This search looked for the biaxial strain in the (0001) plane that gave MoSe2 (R3m) a band gap of 1.098 eV, within 0.005 eV. The band gap was calculated with HSE06@PBE, using GPAW. The crystal structures used here had been relaxed beforehand with PBE+D3(BJ). Because runs were possible at -1, 0, +1 and +2 % only, the search was restricted to this set of settings.

The first run, at +1 %, gave 1.122 eV.

The value was above the target. Since one run could not show the direction, a second run was made at -1 %, which gave 1.189 eV.

A linear estimate from the last two runs put the target at about +1.7 %. The closest setting available was +2 %, and the run there gave 1.098 eV.

This was within the tolerance of the target, so the search ended.